# Searching among films with (10-10) faces for a chosen surface energy

A surface energy of 1.96 J/m², within 0.07 J/m², is the target. The 8 candidates are films with (10-10) faces, and each is calculated individually with PBE in GPAW.

Earlier calculations provide the mean nearest-neighbour distance of the candidates. The following table summarises them.

```
candidate	crystal structure	film	mean nearest-neighbour distance (Å)
Li3Sc2AlAs3I3(10-10)	P31m	6.0 Å	2.618
TaSiC2(10-10)	P6_3mc	13.9 Å	1.938
NiCu(10-10)	R-3m	5.1 Å	2.448
CdS(10-10)	P6_3mc	3.6 Å	2.467
Fe2Ni(10-10)	P-3m1	3.5 Å	2.323
AlN(10-10)	wurtzite	5.4 Å	1.807
GaAs(10-10)	wurtzite	14.1 Å	2.470
CdTe(10-10)	wurtzite	16.1 Å	2.817
```

Within films with (10-10) faces, earlier results show a trend. Those whose mean nearest-neighbour distance is larger mostly have a surface energy that is lower. This trend guides which candidate is taken next.

1. The first calculation is for CdTe(10-10). It yields a surface energy of 0.18 J/m².
2. A result that is too low calls for a smaller mean nearest-neighbour distance. The candidate TaSiC2(10-10) has 1.938 Å. It yields 1.50 J/m².
3. Since the result is too low, AlN(10-10) is chosen next for its smaller mean nearest-neighbour distance of 1.807 Å. It yields 1.99 J/m².

The result meets the target of 1.96 J/m² within the tolerance. This crystal is the one sought, and the search ends after three runs.